**Effect of biaxial strain in the (11-20) plane on the mean nearest-neighbour distance of TiCo6Ge6 (P6/mmm)**

Calculations with CHGNet 0.3.0 in the chgnet package locate the biaxial strain in the (11-20) plane that brings the mean nearest-neighbour distance of TiCo6Ge6 (P6/mmm) to 2.44 Å, within 0.01 Å. The computed data cover only the settings -3.6, -2.4, -1.2 and 0 %.

A first calculation at −3.6 % yields 2.37 Å. The result is too low, and because stretching a crystal usually moves its atoms apart, the correction points toward −2.4 %. The run there gives 2.40 Å. A straight line through the last two runs reaches the target at about −0.8 %, and the nearest available setting, −1.2 %, gives 2.42 Å. A linear estimate places the target at about 0.0 %. The run at the nearest setting, 0 %, yields 2.44 Å. This is within the tolerance of the target, and the search ends.